Out of 10 films that contain arsenic, I wanted one whose ionisation energy came to 5.113 eV within 0.040 eV. I ran PBEsol calculations in VASP 6.6.1, one candidate after another.

The table below lists the mean nearest-neighbour distance of each candidate, taken from earlier calculations.

```json
[
  {"candidate": "Al3In2As5(11-20)", "crystal structure": "R3m", "film": "6.2 Å", "mean nearest-neighbour distance (Å)": 2.48},
  {"candidate": "As2Te2S(010)", "crystal structure": "Cm", "film": "5.9 Å", "mean nearest-neighbour distance (Å)": 2.46},
  {"candidate": "AlB3As2P2(010)", "crystal structure": "Cm", "film": "3.4 Å", "mean nearest-neighbour distance (Å)": 1.96},
  {"candidate": "Al3Ga2As3P2(100)", "crystal structure": "Imm2", "film": "7.9 Å", "mean nearest-neighbour distance (Å)": 2.39},
  {"candidate": "BaCdAsF(100)", "crystal structure": "P4/nmm", "film": "6.6 Å", "mean nearest-neighbour distance (Å)": 2.59},
  {"candidate": "Al3Ga2As5(11-20)", "crystal structure": "R3m", "film": "6.0 Å", "mean nearest-neighbour distance (Å)": 2.45},
  {"candidate": "In3As2N(100)", "crystal structure": "Imm2", "film": "8.0 Å", "mean nearest-neighbour distance (Å)": 2.29},
  {"candidate": "AlGa4AsP4(11-20)", "crystal structure": "R3m", "film": "5.8 Å", "mean nearest-neighbour distance (Å)": 2.35},
  {"candidate": "Al2SbAs(11-20)", "crystal structure": "P3m1", "film": "6.3 Å", "mean nearest-neighbour distance (Å)": 2.50},
  {"candidate": "NaBeAs(11-20)", "crystal structure": "P6_3/mmc", "film": "9.6 Å", "mean nearest-neighbour distance (Å)": 2.38}
]
```

In earlier results for films that contain arsenic, the ionisation energy was mostly lower when the mean nearest-neighbour distance was larger, which I used to pick the next candidate.

1. I started with Al3In2As5(11-20), which gave 5.224 eV.
2. That was too high, so I took a crystal with a larger mean nearest-neighbour distance next: Al2SbAs(11-20), with a mean nearest-neighbour distance of 2.50 Å. It gave 5.111 eV.

With 5.111 eV, Al2SbAs(11-20) met the target, and I stopped there after two runs.